Which biaxial strain in the (0001) plane brings the density of CdZnS2 (P3m1) to 4.438 g/cm³, within 0.010 g/cm³? PET-OMat-S calculations in UPET 0.3.1 are made at several settings to find out. The available settings are limited to -4.5, -3, -1.5 and 0 %.

At 0 %, the first result is 4.346 g/cm³. So far the value was too low. The next setting, -1.5 %, lies on the side indicated by the fact that stretching a crystal usually lowers its density. Its result was 4.434 g/cm³. This meets the target of 4.438 g/cm³ within the tolerance, and the search stops after two runs.